**Density of ZrHf3O8 (P-42m) as a function of biaxial strain in the (001) plane**

For ZrHf3O8 (P-42m), the biaxial strain in the (001) plane is varied until the density is within 0.02 g/cm³ of 9.24 g/cm³. The runs use PBE in the unnamed code. The available settings are limited to -2.25, -1.5, -0.75 and 0 %.

A first run at 0 % yields 9.13 g/cm³.
The next run uses -0.75 % and gives 9.24 g/cm³. It was chosen because the value so far is too low and stretching a crystal usually lowers its density.
This meets the target within the tolerance. The search ends after two runs.